InAgW2O8 (P2/c): setting the minimum direct gap by adjusting the biaxial strain in the (001) plane

To find the biaxial strain in the (001) plane at which InAgW2O8 (P2/c) has a minimum direct gap of 2.129 eV (within 0.010 eV), I did a series of r2SCAN runs with VASP. We can run at -2.4, -1.6, -0.8 and 0 %, but not at anything in between or beyond those.

At 0 %, the starting point, the result was 2.331 eV. The first run used a setting at one end of the range, and its result was too high. That leaves only the settings on one side, so I tried −1.6 % next, which gave 2.192 eV. A linear estimate from the last two points puts the target at roughly −2.33 %, so the next run was at −2.4 %, the closest available setting, giving 2.123 eV. That falls within the tolerance, so no further runs were needed.